This entry searches 10 crystals of four elements for one with a band gap of 2.970 eV, allowing 0.100 eV. I calculate candidates in turn with G0W0@PBE, using ABINIT 10.8.3. The structures used here come from earlier relaxations with PBE+D3(BJ).

The candidates and their known mean atomic masses are:

| candidate | mean atomic mass (u) |
|---|---|
| CdHgI2Br2 (P-4m2) | 121.10 |
| Ti2BrN2Cl (Pmm2) | 39.85 |
| AlPTe2S2 (C2) | 62.88 |
| Li2CuBr2Cl (P3m1) | 45.45 |
| ZrHfSeS3 (P3m1) | 74.14 |
| KLiH2O2 (C2) | 13.34 |
| MgCdPI (P3m1) | 73.65 |
| TiHgCl2O2 (Pmm2) | 58.56 |
| WMoSe2S2 (Pm) | 83.64 |
| Ti2BrN2F (Pmm2) | 37.11 |

Among crystals of four elements, the mean atomic mass and the band gap have mostly moved in opposite directions in earlier results: where the mean atomic mass is higher, the band gap is usually smaller. The search uses this as a guide.

The first candidate is Li2CuBr2Cl, and its band gap comes out as 3.541 eV.

Since the value is too high, a higher mean atomic mass is needed. TiHgCl2O2 has 58.56 u and gives 2.924 eV.

The target is met by TiHgCl2O2, with 2.924 eV, after two runs in all.